The target is a lattice parameter a of 4.2946 Å for Cd5TeSe2S2 (I-4m2), within 0.0030 Å. The setting to vary is pressure. Each run uses PET-MAD-S 1.6 in UPET. The settings at which a calculation may be performed are restricted to 0, 0.5, 1 and 2 GPa.

The first run is at 0 GPa. It gives 4.3213 Å. So far the result was too high. It is known that pressure usually shortens the lattice parameters. That pointed to 0.5 GPa as the next setting. The run gave 4.3076 Å. Draw a straight line through the last two results. It meets the target near 0.97 GPa. The closest setting is 1 GPa, which gives 4.2945 Å. The target is 4.2946 Å, and this is within the tolerance. We stop here.